Selection of crystals of two elements by effective electron mass

The aim was to find which of 13 crystals of two elements had an effective electron mass of 0.875 mₑ, within 0.040 mₑ. The effective electron mass was calculated for one candidate at a time with LDA in SIESTA 5.4.2. The crystal structures had been relaxed with r2SCAN before these calculations.

Before the search, the minimum direct gap of each candidate was already known from earlier calculations:

<table>
<tr><th>candidate</th><th>minimum direct gap (eV)</th></tr>
<tr><td>Ga2O3 (C2/m)</td><td>2.1</td></tr>
<tr><td>SnC (P6_3mc)</td><td>1.1</td></tr>
<tr><td>B2O3 (P3_121)</td><td>6.4</td></tr>
<tr><td>HfO2 (rutile)</td><td>3.7</td></tr>
<tr><td>SnO2 (rutile)</td><td>0.8</td></tr>
<tr><td>Ga4Cl7 (R-3m)</td><td>3.0</td></tr>
<tr><td>TiO2 (Pbca)</td><td>2.2</td></tr>
<tr><td>GeO2 (Pbca)</td><td>1.8</td></tr>
<tr><td>ZnS (P6_3mc)</td><td>2.2</td></tr>
<tr><td>Ga4Br7 (R-3m)</td><td>2.0</td></tr>
<tr><td>HfS2 (Pca2_1)</td><td>1.3</td></tr>
<tr><td>BiO2 (C2/c)</td><td>1.2</td></tr>
<tr><td>Si3Ge11 (Cm)</td><td>0.5</td></tr>
</table>

Among crystals of two elements, a larger minimum direct gap mostly went with a larger effective electron mass in earlier results, and the search made use of this. The search began with Si3Ge11, whose effective electron mass came out as 0.129 mₑ. Since the value was too low, Ga4Cl7 was calculated next, as its minimum direct gap of 3.0 eV was larger. The result was 0.696 mₑ. The straight line through the two latest results met the target at a minimum direct gap of about 3.8 eV, and HfO2 (rutile), at 3.7 eV, was the nearest candidate left. It gave 0.720 mₑ. The result was below the target, and the next candidate was chosen with a larger minimum direct gap. This was B2O3 (6.4 eV), which gave 1.645 mₑ. No crystal was found. Over four runs, the computed values, together with the search rule, narrowed the expected minimum direct gap to the range from 3.7 eV to 6.4 eV. No untried candidate lay in this range. The closest computed value was 0.720 mₑ, for HfO2 (rutile).